Finding the share of Zn replaced by Mg that gives Zn3HgSe2S2 (Amm2) a desired band gap

At which share of Zn replaced by Mg does the band gap of Zn3HgSe2S2 (Amm2) come to 0.73 eV, within a tolerance of 0.03 eV? To answer this, a series of PBEsol calculations was run in VASP. Calculations are available only at 0, 33.3, 66.7, 83.3 and 100 %, so the answer can be given only in terms of these settings.

The search begins at 100 %, where the calculation yields 1.31 eV.
The opening run used a setting at the limit of the range, and its value turned out to be too high. This left only one side of the range open, so the search moved on to 83.3 %, where the value was 1.26 eV.
The change went the right way without going far enough, so a run further along, at 33.3 %, follows. It gives 0.94 eV.
From a straight line through the last two results, the target should be reached at about 0 %, and the run at the nearest available setting, 0 %, yields 0.71 eV.
With this value inside the tolerance, the search is complete, having taken four runs in total.